One candidate at a time, the band gap of 15 crystals of space group I-42m that contain oxygen is calculated with PBEsol in GPAW until one comes to 3.016 eV within 0.200 eV. Earlier calculations supply the formation energy for the candidates, tabulated here.

| candidate | formation energy (eV/atom) |
|---|---|
| BaSrHf2O6 | -3.399 |
| NaLaHf2O6 | -3.262 |
| BaCaRu2O6 | -1.817 |
| LaYAl2O6 | -3.365 |
| CsLuSn2O6 | -1.974 |
| Y2ZrPbO6 | -2.768 |
| LaSn2O6 | -1.902 |
| Zr2HfTiO8 | -3.421 |
| Zr2HfNbO8 | -3.240 |
| Rb3TaO8 | -1.478 |
| HfNb3O8 | -2.701 |
| BaSc2ZrO6 | -3.265 |
| HfAl2PbO6 | -2.605 |
| KScTi2O6 | -2.948 |
| ZrHf2GeO8 | -3.099 |

Among crystals of space group I-42m that contain oxygen, a higher formation energy has mostly gone with a smaller band gap in earlier results. The choice follows this.

Candidate one is BaSrHf2O6: 3.879 eV.

The last result is too high, so a crystal with a higher formation energy comes next: KScTi2O6, at -2.948 eV/atom. It gives 2.061 eV.

A linear estimate from the last two results places the target near a formation energy of -3.185 eV/atom. The closest remaining candidate is Zr2HfNbO8, at -3.240 eV/atom, which gives 0.000 eV.

Contrary to the rule of thumb, the result for Zr2HfNbO8 moves away from the target, so the formation energy is only a rough guide. The search continues. As the value is below the target, BaSc2ZrO6 is chosen next for its lower formation energy of -3.265 eV/atom. It yields 2.988 eV.

That matches the target of 3.016 eV within the tolerance, so this is the crystal looked for, found after four runs.